Question: which of 9 crystals that contain sulfur has a static permittivity of 6.8, within 0.3? The static permittivity is calculated with r2SCAN in the unnamed code, one candidate at a time. The minimum direct gap of every candidate is known from earlier calculations and listed below.

| candidate | minimum direct gap (eV) |
|---|---|
| BeCdSeS (Pmm2) | 2.0 |
| CaS (rock salt) | 3.6 |
| BaSnS2 (P2_1/c) | 2.1 |
| Li2Al2SeS3 (C2) | 3.8 |
| Mg2AlAgS4 (I-42m) | 3.2 |
| HfS2 (P2_1/c) | 1.5 |
| NaGaS2 (I-42d) | 3.3 |
| Cu2B2SeS3 (C2) | 1.8 |
| LiInS2 (Pna2_1) | 2.8 |

The choice is guided by earlier results for crystals that contain sulfur: a larger minimum direct gap has mostly come with a lower static permittivity.

First candidate: BeCdSeS, with a static permittivity of 9.3.

This is too high. The next candidate should have a larger minimum direct gap. LiInS2, at 2.8 eV, gives 7.5.

A straight line through the two latest results reaches the target at a minimum direct gap of about 3.1 eV. Next is Mg2AlAgS4, the closest left at 3.2 eV, giving 6.9.

This is the crystal that was wanted, and the search ends.